**Share of Sb replaced by Bi required for a chosen mean nearest-neighbour distance in SbAs (C2/m)**

We looked for the share of Sb replaced by Bi that brings the mean nearest-neighbour distance of SbAs (C2/m) to 2.6998 Å (tolerance 0.0050 Å), calculating with SevenNet-l3i5 in SevenNet 0.13.0. Only 0, 16.7, 66.7, 83.3 and 100 % can be used as settings for the runs.

The first run, at 16.7 %, gives 2.6843 Å. This falls short of the target. To find the direction, a second run at 66.7 % was needed, and it gives 2.7103 Å. Neither 16.7 % nor 66.7 % gets within the tolerance of the target, although 2.6998 Å lies between their results and the two settings are neighbours. The nearer is 66.7 %, giving 2.7103 Å. Interpolating linearly gives about 47 %.